This section follows a search for the share of Ba replaced by Sr that gives BaSi2 (P4_332) a volume per atom of 23.08 Å³, within 0.10 Å³, the volume per atom being calculated with r2SCAN+rVV10 in the unnamed plane-wave code. It should be kept in mind that the available settings are restricted to 0, 25, 50, 75 and 100 %, and no calculation can be performed between or beyond them.

At 75 %, the starting point, the result is 23.64 Å³. The value so far lies above the target, but one run alone does not reveal the direction in which to move, so a second is made at 25 %, giving 24.69 Å³. Since the last change took the result further from the target, the next setting, 100 %, lies on the opposite side. It yields 23.10 Å³. This lies within the tolerance, and the search ends here.